Target: mean nearest-neighbour distance of Zn2CrTe3 (Imm2) equal to 2.5802 Å, tolerance 0.0050 Å. Variable: pressure. Method: PBE. Program: VASP. Runs are available only at the following settings: 0, 1.5, 3 and 6 GPa.

First run: setting 0 GPa, result 2.6780 Å. As pressure usually brings the atoms closer together, a value that is too high indicates on which side to continue. The next run uses 1.5 GPa and yields 2.6499 Å.

The last two results, joined by a straight line, put the target near 5.2 GPa. The run is made at 6 GPa, the closest available setting, and gives 2.5826 Å. This meets the target within the tolerance, which concludes the search.

Summary of all runs, in the order carried out:

```
pressure (GPa)  mean nearest-neighbour distance (Å)
0                                            2.6780
1.5                                          2.6499
6                                            2.5826
```